Question: at which biaxial strain in the (0001) plane does the volume per atom of MgCl2 (R-3m) reach 22.4 Å³, within 0.1 Å³? We answer this with PBE+D3(BJ) calculations in VASP. Runs can be done at 0, +1, +2 and +3 % and nowhere else. Any answer has to come from one of these settings.

The first run, at 0 %, gives 22.1 Å³.

So far the result is too low. From physics, stretching a crystal usually gives it more volume. The next setting is chosen on the side this points to. +1 % gives 22.4 Å³. That is within the tolerance of the target. The search ends here.